### A search through crystals of space group C2/m for a given minimum direct gap

We search 14 crystals of space group C2/m for a minimum direct gap of 1.86 eV, within 0.20 eV. Each candidate needs its own calculation. These use mBJ in VASP 6.6.1. Structure relaxation was done separately, with r2SCAN. The mean atomic mass is already known for each candidate. The table lists it.

```
candidate	mean atomic mass (u)
ScAlCu2O4	32.9
AlIn2N3	49.8
ZnCd5S6	68.3
Ga2O3	37.5
Y2Si2O7	31.5
Y3Sc4N7	38.9
Sc5AlN6	28.0
La2YAlO6	49.0
Sc3Al2N5	25.9
Cd8Se5S3	86.9
GaInCu2O4	47.0
LiN3	12.2
Pb8TeSe7	146.1
Ge3PbO8	46.1
```

We know something about crystals of space group C2/m from earlier results. When their mean atomic mass rises, their minimum direct gap mostly falls. So a candidate with a higher mean atomic mass likely has a smaller minimum direct gap.

The first calculation is for Ga2O3. It gives 4.56 eV.

The result is above the target. The next candidate should have a higher mean atomic mass. We take Cd8Se5S3, whose mean atomic mass is 86.9 u. It gives 0.98 eV.

The last two results give a linear estimate. The target should lie at a mean atomic mass of about 74.8 u. Among those left, ZnCd5S6 is closest at 68.3 u. It yields 1.91 eV.

The tolerance is met. We have found the crystal we were looking for.